We search for the pressure at which the lattice parameter b of Ru3Mo3P2 (Pm) reaches 2.919 Å within 0.002 Å, using LDA calculations in SIESTA. The available settings are limited to 0, 2, 4 and 6 GPa.

We start at 0 GPa and obtain 2.930 Å.

The current value is too high. Since pressure usually shortens the lattice parameters, the next run uses 2 GPa and gives 2.918 Å.

This value is within the tolerance, which ends the search.